Finding the biaxial strain in the (0001) plane at which GaP (wurtzite) reaches a set maximum zone-centre phonon frequency without LO shift

Search over biaxial strain in the (0001) plane for GaP (wurtzite). Target maximum zone-centre phonon frequency without LO shift: 351.32 cm⁻¹ within 0.50 cm⁻¹. Each run is a PBE calculation in VASP. Calculations can be done for 0, +1, +2 and +3 % and for no other settings.

Starting point: 0 %. Result: 354.30 cm⁻¹. An extreme setting was used for the first run. The value it gave was too high. The search can only move one way from there. +2 % came next. It gave 347.83 cm⁻¹.

By a straight line through the last two results, the target lies near +0.9 %. +1 % is the closest setting available. It yields 351.02 cm⁻¹. This is within the tolerance. The search ends here.

Here are the runs, in the order in which they were done.

```
strain (%)  max. phonon at Γ, no LO shift (cm⁻¹)
0                                         354.30
2                                         347.83
1                                         351.02
```